Searching crystals that contain boron for a target effective hole mass

Using HSE06 in VASP 6.6.1, we go through 11 crystals that contain boron one by one, looking for an effective hole mass of 0.16 mₑ within 0.01 mₑ. For the structures, we relied on a prior relaxation with r2SCAN. For each candidate, the band gap from earlier calculations is as follows.

```
candidate,band gap (eV)
B5SbAs4 (R3m),1.3
Ga4BSb2As3 (R3m),0.4
B3Sb2As (P3m1),1.3
BSi2As (I-42d),0.7
Al2BAsP2 (P3m1),1.4
AuBS2 (I-42d),2.5
B6AsP5 (Cm),1.9
LiBS2 (I-42d),3.4
B5As4P (R3m),1.8
B3AsP2 (P3m1),1.8
B2PN (Pmc2_1),1.9
```

To pick the next candidate, it helps that in earlier results for crystals that contain boron, those with a larger band gap mostly had a larger effective hole mass.

1. We start with LiBS2, which gives an effective hole mass of 0.47 mₑ.
2. The value lies above the target, and B5As4P, whose band gap of 1.8 eV is smaller, is tried next. The result is 0.24 mₑ.
3. The result is too high, so the next band gap should be smaller. B3Sb2As has 1.3 eV. It gives 0.22 mₑ.
4. Being too high, this points towards a smaller band gap. The candidate BSi2As, with a band gap of 0.7 eV, gives 0.25 mₑ.
5. The step to BSi2As went against expectations and away from the target. The band gap alone does not decide the outcome, and we continue from here. Being too high, this points towards a smaller band gap. The candidate Ga4BSb2As3, with a band gap of 0.4 eV, gives 0.16 mₑ.

So this is the one, and no further candidates need checking.